**Searching crystals of space group Cm that contain phosphorus for a chosen Debye temperature**

Using UPET with PET-OMat-S, the Debye temperature is calculated for one candidate at a time, to find which of 14 crystals of space group Cm that contain phosphorus has a value of 384.21 K, within 20.00 K. The mean atomic mass of each candidate is already known and is listed in the table below.

\begin{tabular}{lr}
\hline
candidate & mean atomic mass (u) \\
\hline
AlGaIn3As4P & 77 \\
In6As5P & 91 \\
Ge2SnPbAs2P2 & 85 \\
AlGa3InAs4P & 68 \\
Ga4Bi2AsP & 100 \\
B4PN3 & 15 \\
TaNbP2 & 84 \\
Al2Ga3Sb3AsP & 73 \\
Al3SbAsP & 51 \\
Hf5P2CN2 & 99 \\
In4As2PN & 82 \\
InB5P6 & 30 \\
Ga4SbAs2P & 73 \\
TaNb5As3P3 & 80 \\
\hline
\end{tabular}

Among crystals of space group Cm that contain phosphorus, the Debye temperature has mostly been found to decrease as the mean atomic mass becomes higher in earlier results, so this helped decide which candidate to try next.

Al2Ga3Sb3AsP is calculated first, with a result of 296.99 K.

The result lies below the target, so AlGa3InAs4P is tried next, as its mean atomic mass is lower (68 u). It gives 316.68 K.

Since the result is below the target, a crystal with a lower mean atomic mass is chosen next. This is Al3SbAsP, whose mean atomic mass is 51 u, and it gives 371.88 K.

With this value inside the tolerance, this crystal is the one that was looked for.